We search 9 crystals of space group I-4 for one with a minimum direct gap of 1.365 eV. A deviation of up to 0.100 eV is accepted. Each candidate is calculated in turn with r2SCAN in VASP 6.6.1.

The volume per atom of every candidate is known from earlier calculations. It is shown below.

```
candidate   volume per atom (Å³)
Cu2ZnSnS4                   19.8
Al4SeC2S                    15.8
Si9Sn                       21.3
MgZnSi2As4                  22.4
AlPO4                       15.4
BSbO4                       13.1
Hf2NbGaO8                   10.6
ScPS4                       24.2
CaCu2GeTe4                  30.8
```

For crystals of space group I-4, earlier results link volume per atom and minimum direct gap. When the volume per atom is larger, the minimum direct gap is mostly smaller. This guides the search.

BSbO4 is the first candidate. It gives a minimum direct gap of 3.706 eV.

Since the result is too high, the next candidate has a larger volume per atom. It is Si9Sn, whose volume per atom is 21.3 Å³. The calculation gives 1.432 eV.

The result lies within the tolerance. So this is the crystal sought.